Which thickness of a film with (11-20) faces gives AlGa2N3 (P3m1) a mean nearest-neighbour distance of 1.877 Å, to within 0.001 Å? Runs with PBEsol in Quantum ESPRESSO settle the question. You can run the calculation only at 4.7, 6.3, 7.9 and 9.5 Å.

A first calculation at 7.9 Å gives 1.873 Å. Too low, and with only one point you cannot tell the direction. The next run, at 9.5 Å, gives 1.877 Å. That meets the target within the tolerance. The search ends here, after two runs.